**Screening crystals of three elements for a wanted value of the formation energy**

Out of 9 crystals of three elements we seek one whose formation energy is −1.616 eV/atom to within 0.100 eV/atom, computing the formation energy for one candidate at a time with PBE in the unnamed code. The mean atomic mass of each candidate is already known and is listed below.

| candidate | structure | mean atomic mass (u) |
|---|---|---|
| SrBe3O4 | P-62c | 22.33 |
| Fe2PdPt5 | Fmmm | 149.19 |
| HfWSi2 | Pmc2_1 | 104.62 |
| Na3TlTe3 | Pm-3m | 93.74 |
| Na3VO4 | I-42m | 22.99 |
| ZrGeO4 | P2/c | 37.98 |
| GaIn2Sn3 | I-4m2 | 109.25 |
| Ti2NbO6 | P-3m1 | 31.63 |
| Ta5C2N3 | R-3m | 97.08 |

For crystals of three elements, earlier results suggest that the mean atomic mass and the formation energy mostly rise together. Candidates with a higher mean atomic mass are therefore expected to have a higher formation energy. Candidate 1 is Ti2NbO6, giving −2.623 eV/atom. Because the last result falls short of the target, Na3TlTe3 is taken next for its higher mean atomic mass of 93.74 u. Its result is −0.515 eV/atom. Because the last result exceeds the target, ZrGeO4 is taken next for its lower mean atomic mass of 37.98 u. Its result is −2.400 eV/atom. The search ends here without a match. From the results so far and the rule that guided the search, the wanted crystal should have a mean atomic mass between 37.98 u and 93.74 u, but none of the untried candidates falls in that range. The closest result was that of ZrGeO4, with −2.400 eV/atom.